## Searching crystals that contain zinc for a given elastic constant C44

Problem: from 12 crystals that contain zinc, find a crystal with an elastic constant C44 of 50.2 GPa (tolerance 0.9 GPa). The elastic constant C44 is computed with PET-MAD-S 1.6 in UPET 0.3.1 for one candidate at a time.

For each candidate, the table lists the volume per atom obtained in earlier calculations.

| candidate | volume per atom (Å³) |
|---|---|
| Li2ZnSiS4 (I-4) | 19.35 |
| Zn3Te2Se (P3m1) | 26.57 |
| ZnPb2Se3 (P-3m1) | 25.55 |
| ZnCdTe2 (R3m) | 31.75 |
| Zn2Cd2HgS5 (R3m) | 23.11 |
| ZnSiN2 (R-3m) | 8.50 |
| BaZn2TeC (P3m1) | 22.18 |
| ZnHg4S5 (R3m) | 24.74 |
| HfZn3Ga3 (R-3m) | 17.82 |
| ScZn2Te3H (P-6m2) | 20.82 |
| Zn8Se3S5 (P3m1) | 20.75 |
| ZnCd3Te3Se (R3m) | 31.85 |

For crystals that contain zinc, earlier results suggest that a larger volume per atom usually comes with a lower elastic constant C44, so the choice follows that trend.

1. For Zn2Cd2HgS5, chosen first, the result is 16.8 GPa.
2. The last value is too low. Choosing a smaller volume per atom leads to ZnSiN2, with a volume per atom of 8.50 Å³, which gives 50.3 GPa.

This matches the target of 50.2 GPa within the tolerance. The crystal sought has been found.